## Target minimum direct gap for GeO2 (rutile): scan of biaxial strain in the (100) plane

The minimum direct gap of GeO2 (rutile) is to reach 0.91 eV within 0.01 eV. The biaxial strain in the (100) plane needed is found by calculations with PBE+D3(BJ) in VASP. Calculations can be run at 0, +0.8, +1.6 and +2.4 % and at no other settings.

Starting at 0 %, the result is 1.17 eV. The first run used the extreme setting, and its value was too high, so only settings on one side remain. Next is +1.6 %, giving 0.98 eV. By a straight line through the last two runs, the target lies at about +2.19 %. Run at +2.4 %, the nearest available: 0.91 eV. That matches 0.91 eV within tolerance, and the search stops here, after three runs.